Here the question is at what biaxial strain in the (001) plane the minimum direct gap of CsPbCl3 (cubic perovskite) comes to 1.691 eV within 0.020 eV, and it is answered by PBEsol calculations run in CP2K 2026.2. At -3, -2, -1 and 0 %, and at no other setting, runs could be performed.

A value of 1.840 eV is obtained in the first run, at 0 %. The first run was made at one end of the available range, and its result was too high. Only settings on one side of it therefore remain, and the next run uses −2 %, which gives 1.551 eV. Next, −1 % is chosen as the available setting nearest to −1.0 %, where a straight line through the last two results meets the target. It gives 1.701 eV. With this value inside the tolerance, the search is complete.